Which of these 17 films that contain yttrium has an ionisation energy of 3.161 eV, within 0.100 eV? The ionisation energy is calculated with PBEsol in VASP 6.6.1, one candidate at a time. The table below lists the band gap of each candidate, as found in earlier calculations.

\begin{tabular}{lrrr}
\hline
candidate & crystal structure & film & band gap (eV) \\
\hline
YSc2AlInN5(010) & Imm2 & 6.9 Å & 0.8 \\
LiYS2(11-20) & R-3m & 3.9 Å & 3.0 \\
YCuO2(11-20) & R-3m & 3.5 Å & 2.5 \\
YSc4N5(110) & I4/mmm & 4.6 Å & 0.2 \\
Y4InN5(010) & Immm & 4.8 Å & 1.1 \\
YIn2Cu3O6(010) & C2/m & 5.1 Å & 0.9 \\
SrYCoO4(100) & I4mm & 3.7 Å & 0.2 \\
La2LuYO6(11-20) & P3m1 & 7.5 Å & 2.9 \\
YAlN2(11-20) & R-3m & 8.0 Å & 0.8 \\
YAuO2(10-10) & P6\_3/mmc & 12.2 Å & 2.5 \\
YNbO4(100) & P2\_1 & 5.1 Å & 2.7 \\
Y2AlInN4(11-20) & P3m1 & 9.0 Å & 1.1 \\
Y2AlGaN4(010) & Cm & 5.2 Å & 1.2 \\
Y6Sc3Al3S4O14(11-20) & – & 8 Å, S at the surface & 3.1 \\
YScO3(11-20) & R3c & 8.3 Å & 3.6 \\
YWN3(001) & C2/c & 11.6 Å & 1.6 \\
Y2Si2O7(110) & C2/m & 10.7 Å & 4.3 \\
\hline
\end{tabular}

Among films that contain yttrium, a larger band gap has mostly gone with a higher ionisation energy in earlier results, and the search uses that as a guide.

The first candidate is YIn2Cu3O6(010), with an ionisation energy of 4.790 eV.

The result is above the target, so the next candidate should have a smaller band gap. SrYCoO4(100), with 0.2 eV, comes out at 3.227 eV.

This is the crystal the search was after, found after two runs.